The goal is to find, among 9 crystals that contain oxygen, a crystal with a shear modulus of 70.56 GPa. A deviation of 2.00 GPa is accepted. The shear modulus of each candidate is computed separately with MACE-MPA-0 in MACE.

For each candidate, the formation energy is already available from earlier calculations. These values are collected in the following table.

| candidate | structure | formation energy (eV/atom) |
|---|---|---|
| BaSr2Hf3O9 | P4/mmm | -3.5240 |
| Zr3GeO8 | C2/m | -3.0122 |
| MgTiCu2O4 | C2/m | -2.1216 |
| NaLaSn2O6 | P4/mmm | -2.2345 |
| La2MgSiO6 | R-3 | -3.3001 |
| ScTaO4 | Pnc2 | -3.3534 |
| Sr2TiBiO6 | P4/mmm | -2.5199 |
| AlNO4 | I-4 | -1.1686 |
| KBa2BrO6 | Fm-3m | -1.4310 |

Earlier results indicate a rule for crystals that contain oxygen. Those with a higher formation energy mostly show a lower shear modulus. The search relies on this rule. First, AlNO4 is calculated. The result is 32.04 GPa. The result falls short of the target. So we choose Sr2TiBiO6, whose formation energy is lower at -2.5199 eV/atom. Its result is 71.75 GPa. This matches the target of 70.56 GPa within the tolerance. It is the crystal that was sought.